We look for the pressure at which YH2F (P4/mmm) has a density of 2.467 g/cm³. A difference of 0.010 g/cm³ is allowed. The runs use PET-MAD-S 1.6 in UPET. Only a fixed set of settings can be used. These are 0, 1.5, 3 and 6 GPa.

The first run, at 6 GPa, gives 2.591 g/cm³. From physics we know that pressure raises the density. The current value is too high, so we move to 3 GPa. The result is 2.466 g/cm³. This is close enough to 2.467 g/cm³. The search ends after two runs.